Locating a prescribed defect formation energy among cadmium vacancies in crystals that contain sulfur

Of 10 cadmium vacancies in crystals that contain sulfur, one with a defect formation energy of 3.11 eV, within 0.04 eV, is sought. Each candidate is calculated in turn with SevenNet-0 in SevenNet. The table lists the maximum shift of a host atom of each candidate as obtained in earlier calculations.

| candidate | crystal structure | defect | max. shift of a host atom (Å) |
|---|---|---|---|
| Zn3Cd2Se4S | R3m | Cd vacancy (next to 4 Se), cell of 29 atoms | 0.3 |
| ZnCdSeS | P3m1 | Cd vacancy (site 1 of 3), cell of 35 atoms | 0.4 |
| Cd2HgSeS2 | P3m1 | Cd vacancy (next to 1 S and 3 Se), cell of 23 atoms | 0.3 |
| ZnCd5Se3S3 | P3m1 | Cd vacancy (site 2 of 5), cell of 35 atoms | 0.3 |
| CdHgS2 | R3m | Cd vacancy, cell of 27 atoms | 0.2 |
| Cd3TeSeS | P3m1 | Cd vacancy (next to 1 S and 3 Te), cell of 23 atoms | 0.4 |
| Zn2Cd2HgS5 | R3m | Cd vacancy (site 2 of 2), cell of 29 atoms | 0.3 |
| CdS | wurtzite | Cd vacancy, cell of 35 atoms | 0.1 |
| Zn6Cd2SeS7 | P3m1 | Cd vacancy (next to 3 S and 1 Se), cell of 47 atoms | 0.3 |
| MgZn2Cd3S6 | Cm | Cd vacancy (site 3 of 3), cell of 23 atoms | 0.2 |

The choice is guided by earlier results for cadmium vacancies in crystals that contain sulfur, in which those with a larger maximum shift of a host atom mostly have a lower defect formation energy.

For the Cd vacancy in Zn3Cd2Se4S, the first candidate, the defect formation energy is 2.26 eV.

The result falls short of the target. Next: the Cd vacancy in CdS, whose maximum shift of a host atom is smaller (0.1 Å). Result: 3.43 eV.

The result exceeds the target. Next: the Cd vacancy in CdHgS2, whose maximum shift of a host atom is larger (0.2 Å). Result: 3.11 eV.

The target is 3.11 eV, and this crystal meets it. Total: three runs.